# Screening crystals that contain gallium by transverse speed of sound

Which of 13 crystals that contain gallium has a transverse speed of sound of 3.203 km/s, within 0.060 km/s? The transverse speed of sound is calculated with PET-OMat-S in UPET 0.3.1, one candidate at a time.

Already known for all candidates is the mean atomic mass, listed below.

| candidate | structure | mean atomic mass (u) |
|---|---|---|
| Ga3InSbP3 | Pmm2 | 67.33 |
| AlGaInAs3 | Pmm2 | 72.72 |
| Al3GaSb2As2 | Fmm2 | 68.00 |
| Al4GaAs5 | Cm | 55.23 |
| Al2Ga2InSb5 | Cm | 91.70 |
| Cr6GaSi | R-3m | 51.22 |
| LaAlGaAu3 | P2/m | 137.75 |
| GaSb | zinc blende | 95.74 |
| Al2GaIn2N5 | Imm2 | 42.34 |
| Ga3Fe3Co4Ni2 | P-3m1 | 60.82 |
| AlGa2AsN2 | Imm2 | 44.89 |
| AlGa2In3As6 | P1 | 80.03 |
| AlGa2InSb4 | Cm | 96.04 |

The choice is guided by a trend seen earlier for crystals that contain gallium: those with a higher mean atomic mass tend to have a lower transverse speed of sound. The search opens with Ga3InSbP3, and the result is 2.717 km/s. Since the value falls short, we turn to AlGa2AsN2, with a lower mean atomic mass of 44.89 u. The result is 3.587 km/s. Using a linear estimate, a mean atomic mass of about 54.79 u should hit the target. The best match left is Al4GaAs5, with 55.23 u, and its result is 3.197 km/s. That matches 3.203 km/s closely enough, so this crystal is the one.